### Looking for a target maximum zone-centre phonon frequency without LO shift among crystals with the rock-salt structure

The question here is which of 11 crystals with the rock-salt structure has a maximum zone-centre phonon frequency without LO shift of 302 cm⁻¹, within 10 cm⁻¹. We calculate the maximum zone-centre phonon frequency without LO shift for one candidate at a time with PET-MAD-S 1.6 in UPET.

For each candidate, the bulk modulus is already known from earlier calculations:

\begin{tabular}{lr}
\hline
candidate & bulk modulus (GPa) \\
\hline
ScN & 203 \\
TiN & 252 \\
TiGe & 109 \\
NbN & 251 \\
GaN & 255 \\
InTe & 40 \\
TaN & 291 \\
LuN & 166 \\
VN & 283 \\
LaSe & 77 \\
InSb & 51 \\
\hline
\end{tabular}

To choose among the candidates, we lean on earlier results for crystals with the rock-salt structure. In those, a higher bulk modulus mostly came with a higher maximum zone-centre phonon frequency without LO shift.

1. First up is InTe, with a maximum zone-centre phonon frequency without LO shift of 81 cm⁻¹.
2. The result is below the target, so we move to a higher bulk modulus and try ScN, at 203 GPa. It gives 364 cm⁻¹.
3. From the last two results, a straight line suggests a bulk modulus of about 167 GPa. Among the remaining crystals, LuN with 166 GPa is closest. It gives 322 cm⁻¹.
4. The result is above the target, so we move to a lower bulk modulus and try TiGe, at 109 GPa. It gives 303 cm⁻¹.

So this crystal matches within the tolerance, and the search stops here.